This search asks at which strain along a shortest lattice vector under uniaxial stress the film height of GeSb2Te3S (single layer) reaches 10.514 Å, within 0.008 Å. MACE-MPA-0 calculations in MACE answer it. For this question, the data set offers runs at -1.6, -0.8, 0, +0.8 and +1.6 % and nowhere else.

The first run, at +1.6 %, gives 10.482 Å. A value that is too low at the outermost setting leaves only one direction open. The search therefore tries +0.8 % next and obtains 10.519 Å. With this result inside the tolerance, the search is complete.